Adjusting the share of Mo replaced by W to reach a target ionisation energy in MoS2 (single layer)

The question was at which share of Mo replaced by W the ionisation energy of MoS2 (single layer) comes to 5.95 eV, within 0.01 eV. I answered it by calculations with PBEsol in GPAW 26.7.0. The calculations can only be carried out at 0, 25, 50, 75 and 100 %, so the answer is limited to these settings.

I began at 25 %, which gave 5.92 eV.

Since the value was too low and the direction was not yet known, I made a second run at 75 %, obtaining 5.80 eV.

This step went in the wrong direction, so I tried 0 % on the other side. The result was 5.97 eV.

The target of 5.95 eV falls between the results for the neighbouring settings 0 % and 25 %. Since neither result is within the tolerance, no setting qualifies. The best available is 0 %, with 5.97 eV, and a linear estimate between the two results gives about 10 %.